Selecting from films with (010) faces by electron affinity

The aim is to find, among 10 films with (010) faces, a crystal whose electron affinity is within 0.1 eV of 3.9 eV. Each candidate is calculated in turn with HSE06@PBE in GPAW. The structures had been relaxed with PBEsol before these calculations. Values of band gap for all candidates, taken from earlier calculations, are as follows.

```
candidate           crystal structure             film  band gap (eV)
MgZnO2(010)                      Pmmn            6.4 Å            3.9
MgZn2CdO4(010)                     Cm            6.7 Å            3.0
GeSnO4(010)                    P2_1/c            9.8 Å            2.8
Ge3Sn3Te3SeS2(010)                 Cm           18.6 Å            0.8
Cs2HfS3(010)                   P2_1/m            7.7 Å            3.6
Si3Ge(010)                       Imm2  6.4 Å, H-capped            1.7
YTaO4(010)                     P2_1/c            4.9 Å            6.1
Li3Al2GaO6(010)                  C2/m            8.5 Å            5.1
PdPtSe4(010)                   P2_1/c            8.9 Å            0.9
Ga2S3(010)                         Cc           12.8 Å            2.8
```

For films with (010) faces, earlier results indicate that the electron affinity is mostly smaller where the band gap is larger. This guides the choice.

Cs2HfS3(010) comes first and gives 1.4 eV. Too low. The next candidate has a smaller band gap: Ge3Sn3Te3SeS2(010), at 0.8 eV, gives 3.9 eV. This is the crystal sought, and the search ends.